Which of the crystals that contain bismuth has the wanted effective hole mass

rev-vdW-DF2 calculations in CP2K 2026.2 are run one candidate at a time to find which of 15 crystals that contain bismuth has an effective hole mass of 0.30 mₑ, within 0.03 mₑ.

From earlier calculations, the band gap is known for every candidate:

<table>
<tr><th>candidate</th><th>structure</th><th>band gap (eV)</th></tr>
<tr><td>BaLiBi</td><td>P-6m2</td><td>0.3</td></tr>
<tr><td>Bi4Se4I3Br</td><td>Pm</td><td>1.3</td></tr>
<tr><td>GeBi3SbTe7</td><td>P3m1</td><td>0.4</td></tr>
<tr><td>Bi4Se4IBr3</td><td>Pm</td><td>1.2</td></tr>
<tr><td>GeBi2Te4</td><td>R3m</td><td>0.3</td></tr>
<tr><td>Ba2Bi2Se5</td><td>P-3m1</td><td>0.5</td></tr>
<tr><td>Ca2Bi2Se5</td><td>P-3m1</td><td>0.8</td></tr>
<tr><td>GeBiSbTe4</td><td>R3m</td><td>0.4</td></tr>
<tr><td>CsBiF4</td><td>R-3m</td><td>4.6</td></tr>
<tr><td>TaPb2BiO6</td><td>C2/m</td><td>1.8</td></tr>
<tr><td>ScGeBiTe4</td><td>R3m</td><td>0.7</td></tr>
<tr><td>PbBi2Se4</td><td>R-3m</td><td>0.3</td></tr>
<tr><td>Pb2Bi2Se5</td><td>P-3m1</td><td>0.3</td></tr>
<tr><td>Sr2Bi2Se5</td><td>P-3m1</td><td>0.6</td></tr>
<tr><td>Bi2Se2IBr</td><td>Pmn2_1</td><td>1.3</td></tr>
</table>

For crystals that contain bismuth, earlier results indicate that the effective hole mass is mostly larger where the band gap is larger, which informs the choice of candidate.

For the first candidate, ScGeBiTe4, the result is 0.23 mₑ.

Since the result is too low, Ca2Bi2Se5 is chosen for its larger band gap (0.8 eV). It gives 0.32 mₑ.

The search is complete, since this crystal's result is within the tolerance.